### Finding the biaxial strain in the (001) plane that gives AlGa2Sb3 (I-4m2) a chosen band gap

Here is our question. At which biaxial strain in the (001) plane does the band gap of AlGa2Sb3 (I-4m2) reach 0.415 eV, within 0.006 eV? We answer it with PBEsol calculations in VASP. Keep in mind that only a few settings are available. They are -3, -2, -1 and 0 %.

We begin at 0 %. The first run gives 0.365 eV.

A result that is too low at the outermost setting leaves only one direction open. The subsequent run therefore used -1 %, for which the value was 0.415 eV.

The result is close enough to the target of 0.415 eV. We can stop the search now.